# Matching a required maximum zone-centre phonon frequency without LO shift among crystals that contain thorium

Among 14 crystals that contain thorium, one with a maximum zone-centre phonon frequency without LO shift of 548 cm⁻¹, within 30 cm⁻¹, is sought. Calculations use PET-OMat-S in UPET, one candidate per run. Earlier calculations provide the following volumes per atom for the candidates.

| candidate | structure | volume per atom (Å³) |
|---|---|---|
| ThC12 | Fm-3m | 7.637 |
| ThBi2 | P4/nmm | 32.549 |
| Th3Na | Cu3Au type | 32.069 |
| ThNi | Pnma | 21.463 |
| ThSn | CsCl type | 29.183 |
| ThAl8Ni4 | I4/mmm | 14.852 |
| ThNi5 | P6/mmm | 13.937 |
| ThCu2Si2 | I4/mmm | 16.672 |
| Th2BiN2 | I4/mmm | 23.653 |
| ThRu2Pb2 | I4/mmm | 23.245 |
| ThRh2Si2 | I4/mmm | 17.238 |
| ThFe2H2 | P6/mmm | 11.610 |
| ThZn4C4 | I4/m | 13.100 |
| ThNi2 | P6/mmm | 18.247 |

Among crystals that contain thorium, a larger volume per atom has mostly gone with a lower maximum zone-centre phonon frequency without LO shift in earlier results. The search uses this to choose candidates.

The first candidate is ThRh2Si2, with a maximum zone-centre phonon frequency without LO shift of 387 cm⁻¹.

The result is below target. Next is ThZn4C4, with a smaller volume per atom of 13.100 Å³, giving 531 cm⁻¹.

With this result inside the tolerance, this crystal is the answer. The search ends.